Search among crystals that contain niobium for a given mean nearest-neighbour distance

This experiment searches 9 crystals that contain niobium for a mean nearest-neighbour distance of 2.71 Å, with a tolerance of 0.02 Å. The mean nearest-neighbour distance of each candidate is obtained separately with r2SCANh in VASP. Below is the known mean atomic mass of every candidate.

```
candidate              mean atomic mass (u)
KNbO3 (R3m)                              36
NbRuP (half-Heusler)                     75
NbRuBi (half-Heusler)                   134
Mg2NbAlO6 (Fm-3m)                        26
NbRuAs (half-Heusler)                    90
Ca2NbAlO6 (Fm-3m)                        30
NbRuSb (half-Heusler)                   105
NbAlPb2O6 (Fm-3m)                        63
Sr2NbAlO6 (Fm-3m)                        39
```

The choice is guided by earlier results for crystals that contain niobium: in most of them, a higher mean atomic mass is accompanied by a larger mean nearest-neighbour distance.

1. The first candidate is Sr2NbAlO6, and its mean nearest-neighbour distance comes out at 2.08 Å.
2. This is too low, so a crystal with a higher mean atomic mass is taken next: NbRuSb, with 105 u. It gives 2.66 Å.
3. Since the value lies below the target, NbRuBi is chosen for its higher mean atomic mass of 134 u. Its result is 2.71 Å.

That identifies the crystal in question, and the search stops here.